At which share of Na replaced by Ag does the mean nearest-neighbour distance of Na3P (ReO3 type) reach 2.395 Å, within 0.020 Å? We answer this with r2SCAN+SOC calculations in the unnamed code. We pick the answer from 0, 22.2, 55.6, 77.8 and 100 %, because those are the only settings we can run.

We start at 55.6 % and get 2.496 Å. Since the value is too high and one point gives no direction, we add a run at 22.2 %, which yields 2.585 Å.

Fitting a straight line to the last two runs puts the target near 94 %. We take 100 %, the closest setting, which yields 2.393 Å. That is close enough to the target of 2.395 Å, and the search ends.